Aim: among 8 crystals of two elements, find one with a density of 8.672 g/cm³, within 0.200 g/cm³. Candidates are calculated one by one with PBE in Quantum ESPRESSO. Candidates with their known mean atomic mass:

```
candidate           mean atomic mass (u)
ReW3 (Pm-3n)                         184
Hf2Ag (Cmmm)                         155
Sc2Al (P6_3/mmc)                      39
Ni3Cu (Cmmm)                          60
NbCo (CsCl type)                      76
Zn3Mo (Cu3Au type)                    73
MnCo7 (Cmm2)                          58
Ni3Au (Fm-3m)                         93
```

Earlier results for crystals of two elements show that a higher mean atomic mass mostly goes with a higher density. This guides the choice of the next candidate.

Run 1: Hf2Ag. Result 12.537 g/cm³. Since the value is above the target, Ni3Au follows, with its lower mean atomic mass of 93 u. It gives 12.135 g/cm³. A lower mean atomic mass should lower the result. Candidate Ni3Cu (60 u) gives 8.881 g/cm³. From a linear estimate the target lies at a mean atomic mass of about 58 u. MnCo7, with 58 u, comes nearest of those left and gives 8.758 g/cm³. The target was 8.672 g/cm³, and this crystal meets it. Search stopped after four runs.